The strain normal to the plane of InSb (wurtzite) is to be brought to 0.723 %, within 0.100 %, by a suitable choice of biaxial strain in the (0001) plane. The calculations use r2SCAN in VASP 6.6.1. Calculations can be run only at the settings -2, -1, +1 and +2 %, so the answer has to be taken from among these values.

At -2 %, the first run yields 0.953 %. Here the value is too high, and a crystal that is stretched in a plane usually gets thinner across it. This points to -1 % as the next setting, which yields 0.445 %. The target of 0.723 % falls between the results for -2 % and -1 %, which are adjacent settings, and neither result is close enough. Of the two, -2 % comes nearest with 0.953 %. Interpolating linearly, the target would be met at roughly -1.5 %.